At which biaxial strain in the (001) plane does the maximum atomic spin moment of Fe2NiPt (Pmmm) reach 2.664 μB, within 0.004 μB? We answer this with LDA calculations in FLEUR. Structural relaxation was done beforehand, with PBEsol. The settings available for the runs are 0, +1, +2 and +3 %, and no others.

We start at 0 % and get 2.577 μB. The value from the first run, made at the extreme setting, is too low. With only one direction left, we take +1 % next. The result is 2.608 μB. Following a straight line through the two latest results, the target should lie near +2.8 %. The run at +3 %, the nearest setting, gives 2.665 μB. The result matches the target within the tolerance, so we stop here.